### Strain along [110] under uniaxial stress as a control on the band gap of Na2Zn2SeC (P4mm)

The task: find the strain along [110] under uniaxial stress at which Na2Zn2SeC (P4mm) has a band gap of 0.46 eV, within 0.01 eV. We calculate with PBEsol in VASP 6.6.1. We restrict the search to -1.5, 0, +1.5 and +3 %, since these are the only settings at which a run is possible.

We begin at -1.5 %, which gives 0.55 eV. Our first choice is the setting at one end of the range, and the result is too high. Only one side is left to search. We continue with 0 %, which gives 0.52 eV. The last two runs, joined by a straight line, put the target at about +3.0 %. We take +3 % as the nearest setting and find 0.43 eV. If we draw a straight line through the last two results, it hits the target near +2.0 %. At +1.5 %, the nearest setting, we obtain 0.48 eV. No available setting meets the tolerance. The target of 0.46 eV falls between +1.5 % and +3 %, of which +1.5 % comes closer with 0.48 eV. Interpolating linearly between them, we expect the target at roughly +2.1 %.

Here are all the runs from this section, in the order we carried them out.

| strain (%) | band gap (eV) |
|---|---|
| -1.5 | 0.55 |
| 0 | 0.52 |
| 3 | 0.43 |
| 1.5 | 0.48 |